This search seeks the biaxial strain in the (0001) plane at which the mean nearest-neighbour distance of MgNi2Te3 (P6_322) equals 2.7371 Å within 0.0010 Å, computed with r2SCAN in VASP 6.6.1. The accessible settings are restricted to -1.6, -0.8, 0, +0.8 and +1.6 %.

We begin at 0 % and obtain 2.7265 Å. The current value is too low, and stretching a crystal usually moves its atoms apart. The search therefore moves to +1.6 %, with 2.7372 Å. This is within tolerance of the target, and no further runs are needed.